The aim here is to find the strain along [11-20] under uniaxial stress at which MgZnSe2 (P3m1) has a volume per atom of 24.35 Å³, to within 0.01 Å³. The runs were done with PET-OMat-S+D3(BJ) in UPET. Bear in mind that we can only look at 0, +0.75, +1.5 and +2.25 %, since those are the settings for which runs can be done here.

The search begins at 0 %, which gives 24.29 Å³. The value so far is too low. Since stretching a crystal usually gives it more volume, the next setting to try is +0.75 %, which gives 24.35 Å³. That meets the target within the tolerance, which ends the search after two runs.